Calculations with PBEsol in VASP 6.6.1 were used to determine the pressure for which InNiAg2 (P3m1) reaches a density of 10.48 g/cm³, within 0.03 g/cm³. Calculations are available only at 0, 2, 4, 6 and 8 GPa, so the answer is limited to these settings.

The search began at 0 GPa, where the value is 9.83 g/cm³.

Given that pressure raises the density, a value that is too low points toward 2 GPa, and the run there gave 10.01 g/cm³.

The last two runs, joined by a straight line, suggest roughly 7.2 GPa, and the nearest setting we could use, 8 GPa, yields 10.47 g/cm³.

This lies within the tolerance around the target of 10.48 g/cm³, so the search ends after three runs.